### Selecting a crystal with a set band gap from crystals of space group P31m

Which of 13 crystals of space group P31m has a band gap of 0.796 eV, within 0.100 eV? Candidates are calculated one at a time with LDA in CP2K 2026.2.

From earlier calculations, the candidates have the following values of volume per atom:

```
candidate    volume per atom (Å³)
Si2GeSn                    23.070
AlGa5P6                    19.761
Al3Ga2InP6                 20.634
AlGa5As6                   22.218
MgZn2Cd3Te6                31.338
Si5GeC6                    10.303
Ge5SnC6                    12.012
Si6GeC5                    11.435
Al5GaN6                    10.327
ScAl2Ga3As6                23.128
Al2InB3N6                   8.676
Si5SnC6                    10.825
Al6As3PN2                  17.052
```

In earlier results on crystals of space group P31m, volumes per atom and band gaps mostly move in opposite directions, a larger volume per atom going with a smaller band gap. The search relies on this.

Starting with Al3Ga2InP6, the result is 1.411 eV. Too high. A candidate with a larger volume per atom is next, ScAl2Ga3As6 (23.128 Å³), which gives 0.836 eV. The search stops here, since this crystal matches 0.796 eV.